Aim: find the biaxial strain in the (001) plane at which BeO (P4_2/mnm) has a density of 2.828 g/cm³, within 0.009 g/cm³. Calculations with PBEsol in the unnamed code. Only the following settings are open for runs: -2, -1, 0, +1 and +2 %.

At -2 % the first run gives 2.998 g/cm³. The value is too high. Stretching a crystal usually lowers its density, so the search moves to 0 %, which gives 2.911 g/cm³.

A straight line through the last two runs reaches the target at about +1.9 %. Nearest available setting +2 %: 2.824 g/cm³. That meets the target 2.828 g/cm³ within tolerance. Search stopped after three runs.